The question is which of 13 crystals of space group P-4m2 has a longitudinal speed of sound of 3.18 km/s, within 0.10 km/s. I calculated the longitudinal speed of sound for one candidate at a time, with LDA in SIESTA 5.4.2.

From earlier calculations we have the mean nearest-neighbour distance for each candidate:

```
candidate,mean nearest-neighbour distance (Å)
InBP2,2.160
SnPbC2,2.209
LiAgGeN2,2.014
Cu2BrCl,2.303
Al2SbAs,2.523
In2BiSb,2.836
GaBP2,2.098
In2BiAs,2.719
LiIn3P2Te2,2.587
Pt2NCl,2.111
In2BiP,2.661
Hg2SeS,2.570
InAlSb2,2.700
```

Among crystals of space group P-4m2, a larger mean nearest-neighbour distance mostly goes with a lower longitudinal speed of sound. That is what earlier results show. It guided my choice here.

The first candidate is In2BiP. Its longitudinal speed of sound comes out as 3.48 km/s.

That is too high. So the next candidate has a larger mean nearest-neighbour distance: In2BiAs, at 2.719 Å. It gives 3.31 km/s.

The value is too high. Next came In2BiSb, with a larger mean nearest-neighbour distance of 2.836 Å. That gives 3.20 km/s.

So this is the crystal that meets 3.18 km/s.